**Worked exercise: screening crystals of space group R3m for a given effective hole mass**

Using r2SCAN+rVV10 in VASP, we calculated the effective hole mass of one candidate at a time, looking among 10 crystals of space group R3m for a value of 0.525 mₑ within 0.020 mₑ. All crystal structures had been relaxed beforehand with rev-vdW-DF2. From earlier calculations, the band gap was available for all candidates, as shown here.

```
candidate,band gap (eV)
GeSb2Te2S2,0.47
ScGeBiTe4,0.83
YbGePI,0.96
B2SeC,0.78
Bi2SeO2,1.45
Ge3SnSe3S,0.37
Ge2Sb2Te4S,0.43
Ge2Bi2Te4S,0.63
GeSe,0.49
SnBiSbTe4,0.40
```

For crystals of space group R3m, earlier results indicated that a larger band gap mostly went with a larger effective hole mass. We used this to choose among the candidates.

Starting with Bi2SeO2, we found an effective hole mass of 0.700 mₑ.

Since the last result was too high, a candidate with a smaller band gap was taken. For YbGePI (0.96 eV), 0.533 mₑ was obtained.

This crystal fell within the tolerance, so the search was complete after two runs.